This memo describes a search for the strain along [001] under uniaxial stress at which Co2SiO4 (spinel) has a transverse strain of 0.672 %, within 0.060 %. Each run is a calculation with rigid-ion Morse in LAMMPS. Runs are possible at -2, -1, +1 and +2 % and at no other setting.

Starting at -1 %, the calculation gives 0.315 %. With the result too low, the choice of the next setting follows from the fact that a crystal that is stretched in one direction usually shrinks across it. Running -2 % gives 0.647 %. With this result inside the tolerance, the search for 0.672 % is complete after two runs.